Identification of a crystal with a given maximum zone-centre phonon frequency without LO shift among crystals that contain selenium

The question considered here is which of 13 crystals that contain selenium has a maximum zone-centre phonon frequency without LO shift of 162 cm⁻¹, within 10 cm⁻¹. The maximum zone-centre phonon frequency without LO shift is calculated for one candidate at a time with PET-MAD-S 1.6 in UPET. Each candidate is listed below with its mean atomic mass, a quantity already known:

| candidate | structure | mean atomic mass (u) |
|---|---|---|
| Ag3Bi2AsSe6 | P-3m1 | 107.5 |
| Zn3Te2Se | Imm2 | 88.4 |
| Hg3Te2Se | P3m1 | 156.0 |
| Li4PbSe2I2 | P4/mmm | 71.9 |
| La2SeNF | C2/m | 78.0 |
| PdSe2 | Pa-3 | 88.1 |
| Hg6SeS5 | P3m1 | 120.2 |
| SnPb7Se4S4 | Cmmm | 125.8 |
| K5LiSe3 | P-62m | 48.8 |
| BeCd3SeS3 | P3m1 | 65.2 |
| Cd3Te2Se | P3m1 | 111.9 |
| AlCuSeS | R3m | 50.4 |
| ScRh6Se2C2 | Pm | 76.8 |

The choice follows a trend seen in earlier results for crystals that contain selenium, in which a higher mean atomic mass mostly goes with a lower maximum zone-centre phonon frequency without LO shift.

The first calculation concerns Ag3Bi2AsSe6, and the result is 188 cm⁻¹.

As the result exceeds the target, the next candidate should have a higher mean atomic mass. Cd3Te2Se, with 111.9 u, gives 176 cm⁻¹.

Being too high, this result points to a crystal with a higher mean atomic mass. The choice falls on Hg6SeS5 (120.2 u), which yields 275 cm⁻¹.

The outcome for Hg6SeS5 departs from what the mean atomic mass would suggest, moving away from the target. With this in mind, the search is continued. A higher mean atomic mass is called for, as the last value was too high. For SnPb7Se4S4, with a mean atomic mass of 125.8 u, the calculation gives 212 cm⁻¹.

This is too high, so a crystal with a higher mean atomic mass is taken next: Hg3Te2Se, whose mean atomic mass is 156.0 u. It gives 158 cm⁻¹.

The search thus ends with this crystal, whose value matches the target of 162 cm⁻¹ within the tolerance.